Search over pressure for a target lattice parameter c of TaAsO4 (Cmmm)

The target was a lattice parameter c of 3.1048 Å, within 0.0006 Å, for TaAsO4 (Cmmm), to be reached by choosing the pressure. The calculations were done with PET-OMAD-S+D3(BJ) in UPET 0.3.1. Runs were possible only at 0, 1.5, 3 and 4.5 GPa.

The search began at 1.5 GPa, which gave 3.1006 Å. The last value was too low. The next setting, 0 GPa, was taken from the side indicated by the fact that pressure usually shortens the lattice parameters, and the run gave 3.1044 Å. This met the target within the tolerance. In all, two runs were made.